At which biaxial strain in the (001) plane does the maximum zone-centre phonon frequency without LO shift of InAs (zinc blende) come to 231.58 cm⁻¹, within 0.60 cm⁻¹? This was determined from GFN1-xTB calculations in tblite. Within this study, runs can be made at -3, -2, -1 and 0 % and at no other setting.

Our initial setting of 0 % gives 228.02 cm⁻¹. −1 % was tried next, because the first run, made at the end of the range of settings, gave a value that was too low and left candidates on one side only. It gave 231.88 cm⁻¹. The result agrees with the target of 231.58 cm⁻¹ within the tolerance, so the search stopped here. Between the runs, interpolation places 231.58 cm⁻¹ at about −0.92 %.